We search 12 crystals that contain aluminium for a density of 5.094 g/cm³ within 0.100 g/cm³, running MACE-MPA-0 in MACE on one candidate after another.

The following table gives the mean atomic mass of every candidate.

| candidate | structure | mean atomic mass (u) |
|---|---|---|
| Sc2AlIn3N6 | P1 | 45.45 |
| AlInAg2Te4 | I-4 | 108.49 |
| Ti2NbAl9 | C2/m | 35.96 |
| Al3BP2N2 | P-4m2 | 22.71 |
| AlGa3InAs5 | C2 | 72.56 |
| Al3AsPN | Cm | 33.47 |
| Al5Cu | P2/m | 33.08 |
| AlInSe3 | C2/m | 75.74 |
| Be2AlGa3O8 | Pm | 27.30 |
| AlGaIn2O6 | P-6m2 | 42.23 |
| AlIn5N6 | Cm | 57.09 |
| ZrAlAg2BO6 | R3m | 40.07 |

For crystals that contain aluminium, earlier results link a higher mean atomic mass to a higher density in most cases, and the search follows this trend.

The search begins with AlGaIn2O6. Its density comes out at 6.031 g/cm³. Above target. Next comes Al3BP2N2, with a lower mean atomic mass (22.71 u), and the result is 2.880 g/cm³. A straight line through the last two results puts the target at a mean atomic mass of about 36.43 u. The closest remaining candidate is Ti2NbAl9, at 35.96 u, and it gives 3.848 g/cm³. Too low. The next choice is ZrAlAg2BO6, with a higher mean atomic mass of 40.07 u, and it returns 5.032 g/cm³. That value meets the target, which identifies this crystal and ends the search.